## Finding the strain along [0001] under uniaxial stress that gives SrBi2O6 (P-31m) a wanted uniaxial stress

The aim is to find the strain along [0001] under uniaxial stress at which SrBi2O6 (P-31m) has a uniaxial stress of 0.976 GPa, to within 0.200 GPa. Runs are made with PBEsol in VASP 6.6.1. The calculations are limited to -3, -1.5, +1.5 and +3 %, and no other settings are possible.

At +3 % the result is 1.866 GPa. So far the result is too high. From physics we know that more stretching needs more tensile stress. Following that, the next run is at -1.5 %, which gives -0.943 GPa. From the last two results, a straight line meets the target at roughly +1.6 %. The run at +1.5 %, the closest available, gives 0.941 GPa. That is close enough to the target 0.976 GPa, and the search ends after three runs.